Calculations with PET-OMat-S, run in UPET, are used to find the biaxial strain in the (0001) plane that brings the volume per atom of InN (wurtzite) to 15.834 Å³, allowing 0.040 Å³ either way. Only certain settings are open to the calculations here, namely -1.2, 0, +1.2 and +2.4 %.

A first calculation at +2.4 % comes out at 16.578 Å³. Because stretching a crystal usually gives it more volume, a value that is too high points towards 0 %. Running that setting yields 16.087 Å³. The linear estimate from the two latest runs is about -1.2 %. Running at -1.2 %, the nearest possible setting, gives 15.845 Å³. This falls within the tolerance of the target, and the search ends after three runs.